We looked for a minimum direct gap of 1.85 eV, within 0.08 eV, among 10 crystals that contain magnesium. One candidate at a time was calculated with PBE in the unnamed plane-wave code.

The following table reports, for each candidate, the formation energy obtained in earlier calculations.

| candidate | formation energy (eV/atom) |
|---|---|
| MgCd2Se2S (I-4m2) | -0.8434 |
| MgZn2O3 (Cmc2_1) | -1.8256 |
| MgZn2S3 (Pmm2) | -1.0152 |
| Mg4ZnO5 (R-3m) | -2.4015 |
| MgS (P6_3mc) | -1.4336 |
| MgO (Pm-3n) | -2.5540 |
| MgSi2SnO7 (C2) | -2.4509 |
| MgPb2F6 (I4/mmm) | -2.7161 |
| Mg3Te2Se (P3m1) | -0.9846 |
| MgZn2Te3 (Pmm2) | -0.5899 |

Among crystals that contain magnesium, a higher formation energy mostly goes with a smaller minimum direct gap, according to earlier results. We use this to guide the search.

The first calculation, for MgPb2F6, gave 4.80 eV. Since the value was above the target, we chose a crystal with a higher formation energy. The choice was MgZn2Te3, at -0.5899 eV/atom, which gave 1.34 eV. A linear estimate from the last two results places the target near a formation energy of -0.9033 eV/atom. The closest remaining candidate is MgCd2Se2S (-0.8434 eV/atom), which gave 1.27 eV. With MgCd2Se2S, the result moved away from the target. This shows that the formation energy is not the whole story. Since the value was below the target, we chose a crystal with a lower formation energy. The choice was MgZn2S3, at -1.0152 eV/atom, which gave 2.33 eV. A straight line through the last two results puts the target at a formation energy of about -0.9374 eV/atom. Of the remaining candidates, Mg3Te2Se comes nearest, at -0.9846 eV/atom, and it gave 1.84 eV. It is therefore the crystal that was looked for. The search required five runs.